Using PET-OMat-S in UPET, we look for the biaxial strain in the (11-20) plane that brings the mean nearest-neighbour distance of WMo2N3 (P-6m2) to 2.153 Å, with a tolerance of 0.002 Å. The available settings are limited to -2, -1, 0, +1 and +2 %.

We start at 0 % and get 2.170 Å. Our current value is too high, and stretching a crystal usually moves its atoms apart. The search therefore moves to -2 %, which gives 2.153 Å. This lies within the tolerance around the target of 2.153 Å, and the search stops after two runs.